### Finding the pressure that gives CdPbSe2 (P4mm) the wanted volume per atom

Question: which pressure brings the volume per atom of CdPbSe2 (P4mm) to 25.041 Å³, within 0.300 Å³? We use rev-vdW-DF2 calculations in VASP 6.6.1 to find out. Pick the setting from this list: 0, 1, 2 and 4 GPa. Other values cannot be run.

The first run is at 0 GPa. It gives 27.580 Å³. The value so far is too high. Since pressure lowers the volume per atom, we move to 2 GPa. It gives 25.626 Å³.

The step helped, but not enough. The next run is further on, at 4 GPa. It gives 24.369 Å³. The closest result is 25.626 Å³, from 2 GPa. It is still outside the tolerance. The target 25.041 Å³ lies between the results for the neighbours 2 GPa and 4 GPa. A straight line between these results crosses the target at about 2.9 GPa.